Here is how I searched the 8 crystals of the CdI2 type that contain carbon for one with a volume per atom of 14.08 Å³, to within 0.20 Å³. Each volume per atom was calculated separately with PBE in VASP 6.6.1.

For every candidate the mean atomic mass was already available, as the table below shows.

```
candidate  mean atomic mass (u)
W2C                      126.56
In2C                      80.55
Ta2C                     124.64
MgC2                      16.11
Si2C                      22.73
Al2C                      21.99
CsC2                      52.31
CO2                       14.67
```

Among crystals of the CdI2 type that contain carbon, a higher mean atomic mass has mostly gone with a larger volume per atom in earlier results, which helped decide which candidate to try.

1. I started with CO2, whose volume per atom came out at 8.03 Å³.
2. The value fell short, so I went on to In2C, whose mean atomic mass of 80.55 u is higher. It came out at 18.37 Å³.
3. A straight line through the last two results puts the target at a mean atomic mass of about 53.22 u. Of the crystals left, CsC2 comes nearest, at 52.31 u, and it gave 13.89 Å³.

That makes this crystal the one being looked for, and the search stops here.